Finding the strain along [0001] under uniaxial stress that gives MgSiO3 (R-3) the wanted band gap

We look for the strain along [0001] under uniaxial stress that gives MgSiO3 (R-3) a band gap of 5.86 eV, within 0.01 eV. Each run is a PBEsol calculation in VASP. The available settings are -2, -1, 0, +1 and +2 %. No other values can be used.

First we calculate at -1 %. This gives 6.06 eV. The result is above the target. To find the direction, we run at -2 %. This gives 6.07 eV. The result moved away from the target. So we turn around and run at 0 %. The result is 6.02 eV. The last step went the right way, but not far enough. We go further, to +1 %. This gives 5.96 eV. From the last two runs, a straight line points to about +2.7 %. We use +2 %, the nearest available setting. The result is 5.86 eV. This is within the tolerance, so the search ends.